Among 10 crystals that contain germanium, one with a minimum direct gap of 3.413 eV, within 0.100 eV, is sought. Candidates are calculated one at a time with r2SCAN in VASP. Geometries come from a prior relaxation with PBEsol. Already known for all candidates is the mean atomic mass:

\begin{tabular}{lrr}
\hline
candidate & structure & mean atomic mass (u) \\
\hline
HfGe4SnO8 & P2/m & 51 \\
MgGeO3 & C2/c & 29 \\
HfSiGe2O8 & P3m1 & 40 \\
Ge3PbTe4 & Cm & 117 \\
Ti3GeO8 & P2/m & 29 \\
In2Ge2O7 & Fd-3m & 44 \\
Cs2GeSnBr3Cl3 & Pmmm & 80 \\
HfGe3O8 & Cm & 44 \\
SiGeSn & C2/m & 73 \\
Mg2GeO4 & spinel & 26 \\
\hline
\end{tabular}

Earlier results for crystals that contain germanium show that a higher mean atomic mass mostly goes with a smaller minimum direct gap. This guides the choice among the candidates.

The first candidate is In2Ge2O7, with a minimum direct gap of 2.065 eV. To bring the value up, Mg2GeO4 with a lower mean atomic mass (26 u) is calculated next: 4.046 eV. To bring the value down, MgGeO3 with a higher mean atomic mass (29 u) is calculated next: 3.477 eV. The result is within the tolerance, and this crystal is the one sought.